Goal: find which of 12 films with (11-20) faces has a surface energy of 1.373 J/m², within 0.090 J/m². We calculate the surface energy one candidate at a time with PET-OMAD-S in UPET. From earlier calculations we already know the mean nearest-neighbour distance for every candidate. Here they are:

| candidate | crystal structure | film | mean nearest-neighbour distance (Å) |
|---|---|---|---|
| Zn3Te2Se(11-20) | P3m1 | 6.4 Å | 2.494 |
| Al3BAs4(11-20) | R3m | 3.8 Å | 2.253 |
| GaIn4As5(11-20) | R3m | 6.4 Å | 2.575 |
| Mg2Zn3S5(11-20) | R3m | 3.9 Å | 2.278 |
| NbMoN2(11-20) | P-6m2 | 8.9 Å | 2.083 |
| PdPtTe2(11-20) | P-3m1 | 6.3 Å | 2.665 |
| GaAlP2(11-20) | P3m1 | 7.8 Å | 2.323 |
| Pb4TeSeS2(11-20) | R3m | 6.6 Å | 2.749 |
| ZrTiC(11-20) | R3m | 6.4 Å | 2.077 |
| ZnSnTeSe(11-20) | R3m | 8.1 Å | 2.554 |
| TiNbC(11-20) | P3m1 | 7.6 Å | 2.065 |
| Cd3SeS2(11-20) | P-3m1 | 7.7 Å | 2.563 |

Among films with (11-20) faces, a larger mean nearest-neighbour distance mostly goes with a lower surface energy in earlier results. We use that to guide the choice.

1. The first run is Mg2Zn3S5(11-20), giving 0.442 J/m².
2. That falls short. Trying a smaller mean nearest-neighbour distance with TiNbC(11-20) (2.065 Å) gives 2.974 J/m².
3. Linear estimate: a mean nearest-neighbour distance of about 2.200 Å. The nearest remaining candidate is Al3BAs4(11-20) at 2.253 Å, which gives 0.551 J/m².
4. Below target. Next is ZrTiC(11-20), with a smaller mean nearest-neighbour distance (2.077 Å). Result: 2.462 J/m².
5. Too high, so we chose NbMoN2(11-20), with a larger mean nearest-neighbour distance of 2.083 Å. It gives 1.889 J/m².

Wrapping up the search here. None of the candidates we haven't tried has a mean nearest-neighbour distance between 2.083 Å and 2.253 Å, which is where the results so far and the guiding rule say the wanted crystal should be. NbMoN2(11-20) came closest with 1.889 J/m².